The task was to find the biaxial strain in its plane at which the electron affinity of Bi2S3 (single layer) reached 5.751 eV, within 0.020 eV. This was answered with calculations using PBE in Quantum ESPRESSO 7.5. Only the settings 0, +1.2, +2.4 and +3.6 % were accessible to the calculations.

The first run, at 0 %, gave 5.367 eV. The first result, obtained at the end of the available range, was too low. Only one direction was left to search, and +1.2 % was tried next. It gave 5.514 eV. A straight line through the last two runs reached the target at about +3.1 %. The nearest available setting was +3.6 %, which gave 5.749 eV. That result was close enough to 5.751 eV, so the search stopped after three runs.